# The effective electron mass of AlGa2InP4 (Amm2) as a function of share of Ga replaced by B

Using r2SCAN in the unnamed code, we search for the share of Ga replaced by B that gives AlGa2InP4 (Amm2) an effective electron mass of 0.36 mₑ, within a tolerance of 0.02 mₑ. Calculations can be done at 0, 25, 50, 75 and 100 % and at no other settings.

Starting at 100 %, we obtain 0.51 mₑ.
We started at the edge of the range and landed too high. From here the search can only go one way, so we try 50 %. This gives 0.45 mₑ.
Still short of the target, so we push on to 25 %, which gives 0.35 mₑ.
That meets the target, so we stop after three runs.
An interpolation between the runs puts the exact 0.36 mₑ at about 27.5 %.